## Finding a crystal with a given lattice parameter c among crystals of the NiAs type

Here we search 12 crystals of the NiAs type for one whose lattice parameter c comes to 5.762 Å within 0.090 Å. Calculations with rev-vdW-DF2 in CP2K 2026.2 are run for one candidate at a time. The table below gives the known mean atomic mass of each candidate.

```
candidate  mean atomic mass (u)
ZnSe                       72.2
InN                        64.4
PbS                       119.6
PdTe                      117.0
AlAg                       67.4
NbN                        53.5
PdPb                      156.8
PtSn                      156.9
AlRu                       64.0
GaSe                       74.3
InSn                      116.8
PtPb                      201.1
```

Among crystals of the NiAs type, earlier results show that the lattice parameter c is mostly smaller when the mean atomic mass is higher. This guided which candidate we tried. First we calculate PdPb, which gives 5.605 Å. The result is below the target. Following the rule of thumb, we turn to a lower mean atomic mass and try PdTe (117.0 u), which gives 5.750 Å. So this is the crystal that was sought, and the search ends at this point.